Goal: among 10 crystals of space group P-3m1, find one with a minimum direct gap of 4.94 eV within 0.10 eV. The minimum direct gap is computed with PBEsol in GPAW 26.7.0 for one candidate after another.

For each candidate I already have the mean atomic mass:

```
candidate   mean atomic mass (u)
KInBr2                     78.43
Ce2HfO6                    61.64
LuScF6                     41.74
Cs2NaF3                    57.63
RbAgCl2                    66.06
Ba3ZrHf2O9                 66.95
RbAgBr2                    88.29
K2TiF6                     26.67
RbAgI2                    111.78
Ba3MgNb2O9                 51.07
```

Earlier results for crystals of space group P-3m1 show that those with a higher mean atomic mass mostly have a smaller minimum direct gap. This relation guides the choice among the candidates. For Ce2HfO6, the first candidate, I get 1.74 eV. The value lies below the target, which points to a lower mean atomic mass. The next candidate is K2TiF6, with 26.67 u, and it yields 4.97 eV. That matches the target of 4.94 eV, and the search ends after two runs.